### Dependence of the mean nearest-neighbour distance of Zn3SeS2 (I-4m2) on the biaxial strain in the (001) plane

For Zn3SeS2 (I-4m2), the biaxial strain in the (001) plane is varied until the calculated mean nearest-neighbour distance equals 2.3252 Å within 0.0005 Å. All runs use LDA in CP2K. Calculations are available only at the settings -1.5, -1, -0.5 and 0 %.

A first calculation at −1.5 % gives a value of 2.3156 Å. The value so far is too low. Since stretching a crystal usually moves its atoms apart, the next run used −0.5 %, which gave 2.3219 Å. A straight line fitted to the previous two runs crosses the target at about +0.02 %. The next calculation uses the closest available setting, 0 %, and yields 2.3250 Å. This is close enough to the target of 2.3252 Å, and the search stops.